At what pressure does the volume per atom of V2RuMo (Heusler) reach 13.928 Å³, within 0.010 Å³? Calculations with MACE-MPA-0 in MACE answer this. The choice of settings is fixed. Calculations can be done at 0, 1.5, 3, 4.5 and 6 GPa, and at no other values.

The search begins at 0 GPa, with a result of 14.075 Å³. Our value is too high. Because pressure lowers the volume per atom, the search moves toward 3 GPa. That run gives 13.925 Å³. The result matches 13.928 Å³ within the tolerance. We stop here. An interpolation between runs suggests exactly 13.928 Å³ at roughly 2.94 GPa.